Task: find which of 10 crystals that contain boron has a Young's modulus of 512.5 GPa, within 10.0 GPa. Young's modulus is calculated one candidate at a time with PBEsol in GPAW.

For each candidate, the formation energy is available from earlier calculations. The values are as follows.

\begin{tabular}{lrr}
\hline
candidate & structure & formation energy (eV/atom) \\
\hline
NbMoB4 & P6/mmm & -0.57 \\
Sc3InB & Pm-3m & -0.42 \\
InBAsP & R3m & 0.12 \\
BSbO4 & I4\_1/amd & -1.74 \\
LuYCo6B4 & P6/mmm & -0.57 \\
Sc2TiB6 & R-3m & -0.96 \\
BP & wurtzite & -0.43 \\
B2PN & R3m & -0.33 \\
Lu2HfB6 & R-3m & -0.86 \\
B2SbAs & P-4m2 & 0.22 \\
\hline
\end{tabular}

Earlier results for crystals that contain boron mostly pair a higher formation energy with a lower Young's modulus. The next candidate is chosen on that basis.

The first candidate is NbMoB4, with a Young's modulus of 481.1 GPa. The value is too low. Lu2HfB6, whose formation energy is lower at -0.86 eV/atom, gives 475.9 GPa. Lu2HfB6 does not follow the rule of thumb. Its result moved away from the target, so formation energy alone does not decide. Sc2TiB6 follows, chosen for its lower formation energy of -0.96 eV/atom. Result: 506.6 GPa. The result lies within the tolerance, so the search stops at this crystal.